To find the strain along [001] under uniaxial stress that gives Al2GaInN4 (P-42m) a transverse strain of 0.324 % within 0.060 %, I ran PBEsol calculations in VASP. The available settings for runs are -1.6, -0.8, +0.8 and +1.6 %, and no others.

The first setting is -1.6 %. The result is 0.589 %.
The value so far is too high. Since a crystal that is stretched in one direction usually shrinks across it, the next run was -0.8 %, which gave 0.292 %.
The result is within the tolerance. The search is finished after two runs.
An interpolation between the runs places exactly 0.324 % at about -0.886 %.